# InAuI4 (C2/m): density as a function of pressure

The aim was to find the pressure at which the density of InAuI4 (C2/m) reached 7.69 g/cm³, within 0.05 g/cm³. This was determined by calculations with MACE-MPA-0+D3(BJ) in MACE. The calculations were restricted to 0, 1, 2, 3 and 4 GPa, and no other settings were available.

The first run, at 0 GPa, gave 6.58 g/cm³. The current value was too low, and because pressure raises the density, the search turned to the side this implied. At 2 GPa the result was 7.29 g/cm³.

Drawing a straight line through the two most recent results gave an estimate of about 3.1 GPa. At 3 GPa, the nearest setting available, the value was 7.49 g/cm³. The last two results, joined by a straight line, pointed to roughly 4.0 GPa. Since 4 GPa was the nearest available setting, the run was made there, giving 7.66 g/cm³. As this was within the tolerance, the search stopped at that point.

The table below lists each of these runs in the order in which it was performed.

```
pressure (GPa)  density (g/cm³)
0                          6.58
2                          7.29
3                          7.49
4                          7.66
```